Matching a wanted minimum direct gap within a set of films with (11-20) faces that contain selenium

This search looks among 11 films with (11-20) faces that contain selenium for one with a minimum direct gap of 1.826 eV, within 0.080 eV. Candidates are calculated one by one with PBEsol in the unnamed code.

Earlier calculations give the mean nearest-neighbour distance of each candidate. The table lists these values.

```
candidate               crystal structure                    film  mean nearest-neighbour distance (Å)
ScInSe2(11-20)                        R3m                   3.8 Å                                2.675
ZnAl4As4Se(11-20)                     R3m                   4.0 Å                                2.381
Zn2SeS(11-20)                        P3m1                   3.9 Å                                2.271
Zn4TeSe2S(11-20)                     P3m1                   8.0 Å                                2.368
Be4CdSe2S3(11-20)                     R3m                   5.4 Å                                2.108
InHgPSe(11-20)                        R3m                  12.6 Å                                2.518
Zn4Se3S(11-20)                        R3m                   5.9 Å                                2.347
Rb3Sr3Se2C3O7F3(11-20)                  –  8 Å, Se at the surface                                1.887
Mg4TeSe3(11-20)                       R3m                  10.8 Å                                2.557
ZnHg4Te4Se(11-20)                     R3m                   6.7 Å                                2.672
Zn4CdTeSe4(11-20)                     R3m                   6.1 Å                                2.444
```

We choose candidates using a trend in earlier results for films with (11-20) faces that contain selenium. In these, the minimum direct gap is mostly smaller when the mean nearest-neighbour distance is larger.

InHgPSe(11-20) is the first candidate. It gives 0.674 eV.

The value falls short of the target. Zn2SeS(11-20), whose mean nearest-neighbour distance is smaller at 2.271 Å, is calculated next. It gives 2.955 eV.

A straight line through the last two points suggests a mean nearest-neighbour distance of about 2.393 Å. The candidate left that comes nearest is ZnAl4As4Se(11-20), with 2.381 Å. It gives 1.993 eV.

The result is above the target. The next choice is Zn4CdTeSe4(11-20), with a larger mean nearest-neighbour distance of 2.444 Å. It gives 1.773 eV.

Zn4CdTeSe4(11-20) meets the target with 1.773 eV. This took four runs.